# What biaxial strain in the (001) plane brings the band gap of Al4As3P (Amm2) to a target value

The question is at which biaxial strain in the (001) plane the band gap of Al4As3P (Amm2) reaches 1.267 eV, within 0.010 eV. I answered it with calculations using PBE in CP2K. Structures came from an earlier relaxation with PBEsol. The available runs are at -2.4, -1.6, -0.8 and 0 %, and computing at any other setting was not possible.

A first run at 0 % yields 1.338 eV.

With the first run at the end of the range already too high, the search could only move one way. Running -1.6 % gave 1.194 eV.

From a linear estimate through the last two runs, the target should be near -0.79 %. The closest available setting, -0.8 %, gives 1.268 eV.

Close enough: the result is within tolerance, and three runs were needed in total.